The question is at which biaxial strain in the (001) plane the basal-plane product of resistivity and mean free path of Ta (bcc) reaches 4.197 ×10⁻¹⁶ Ω m². A tolerance of 0.010 ×10⁻¹⁶ Ω m² is allowed. Calculations with PBE in FLEUR answer it. The crystal structures were relaxed beforehand with PBEsol. We can run the calculation at -1, -0.5, +0.5 and +1 %, and at no other setting.

The search begins at -1 %. This gives 4.054 ×10⁻¹⁶ Ω m². An extreme setting was tried first. The value there is too low. Only one direction is left open. Setting +0.5 % is run next. It yields 4.200 ×10⁻¹⁶ Ω m².

The target of 4.197 ×10⁻¹⁶ Ω m² is met within the tolerance. The search stops here. Interpolated between runs, the exact target of 4.197 ×10⁻¹⁶ Ω m² lies near +0.469 %.